Suppose we need a crystal with a maximum zone-centre phonon frequency without LO shift of 662 cm⁻¹, within 20 cm⁻¹, and we have 9 crystals of space group P-4m2 to choose from. The maximum zone-centre phonon frequency without LO shift is calculated with GFN1-xTB in tblite, one candidate at a time.

For each candidate we also know the bulk modulus from previous calculations. These values are collected in the following table.

| candidate | bulk modulus (GPa) |
|---|---|
| Ga2AsP | 63 |
| GeSnC14 | 370 |
| B2AsP | 157 |
| GaInP2 | 72 |
| Si7Sn | 81 |
| Si5Sn3 | 72 |
| SiGe3 | 73 |
| Ge3C | 96 |
| Si2GeC | 125 |

To choose among the candidates, we rely on earlier results for crystals of space group P-4m2. In those, a higher bulk modulus has mostly been accompanied by a higher maximum zone-centre phonon frequency without LO shift.

For Ga2AsP, the first candidate, the result is 297 cm⁻¹.

Since the result is too low, the next candidate should have a higher bulk modulus. B2AsP, at 157 GPa, gives 743 cm⁻¹.

Estimate by straight line: bulk modulus ≈ 140 GPa. Next Si2GeC (125 GPa): 491 cm⁻¹.

At this point the search has come to an end without a match. Judging from the results so far and the rule that guided the search, the crystal we are looking for should have a bulk modulus between 125 GPa and 157 GPa. However, none of the candidates we have not yet tried falls in that range, so there is nothing left to test. The closest result we obtained was that of B2AsP, at 743 cm⁻¹, after three runs in total.